Matching the uniaxial stress of Al2In2As3N (Pm) to a target by changing the strain along [100] under uniaxial stress

This section finds the strain along [100] under uniaxial stress that gives Al2In2As3N (Pm) a uniaxial stress of 0.903 GPa. The tolerance is 0.080 GPa. SevenNet-0 calculations in SevenNet are used. Only the settings -2.4, -1.2, +1.2 and +2.4 % can be used.

At +1.2 %, the first run gives 0.419 GPa. So far the value is too low. We know that more stretching needs more tensile stress. The search therefore moves to +2.4 % and obtains 0.864 GPa. The target is met within the tolerance, and the search is complete.